Among 10 crystals of space group C2 that contain silicon, I look for one whose maximum zone-centre phonon frequency without LO shift is 356.9 cm⁻¹ within 30.0 cm⁻¹. Each candidate gets its own SevenNet-l3i5 calculation in SevenNet. The table gives the mean nearest-neighbour distance of each candidate, taken from earlier calculations.

```
candidate	mean nearest-neighbour distance (Å)
ScGaSi2O7	1.71
SiCO4	1.41
SiGeO4	1.66
Cu3Si2GeP6	2.28
ScAlSi2O7	1.70
HfSiO4	1.76
SiC3O8	1.39
ZnCrSi	2.46
MgSi2SnO7	1.72
Mg3Si2GeP6	2.34
```

In earlier results for crystals of space group C2 that contain silicon, the maximum zone-centre phonon frequency without LO shift mostly went down when the mean nearest-neighbour distance went up. This guides the search.

I start with ScAlSi2O7, which gives 1060.8 cm⁻¹. That is too high, so I take a crystal with a larger mean nearest-neighbour distance next: Mg3Si2GeP6, whose mean nearest-neighbour distance is 2.34 Å. It gives 437.0 cm⁻¹. The straight line through the last two results crosses the target at a mean nearest-neighbour distance near 2.42 Å. The nearest candidate still open is ZnCrSi, with 2.46 Å, and its result is 357.2 cm⁻¹. The result lies within the tolerance, so this crystal is the one sought.